This section looks for the biaxial strain in the (001) plane at which the volume per atom of K2SnCl6 (Fm-3m) comes to 27.5 Å³ (to within 0.1 Å³). The calculations use r2SCAN in VASP. The choice of settings is limited to -2, -1, 0, +1 and +2 %, and no further values can be calculated.

A first calculation at 0 % yields 27.8 Å³.

The current value is too high. It is known that stretching a crystal usually gives it more volume, so the appropriate next step is -2 %, for which the value is 27.2 Å³.

Drawing a straight line through the last two results, we expect the target at about -1.0 %. The nearest setting we can use is -1 %. It gives 27.5 Å³.

Since this is close enough to 27.5 Å³, the search ends at this point.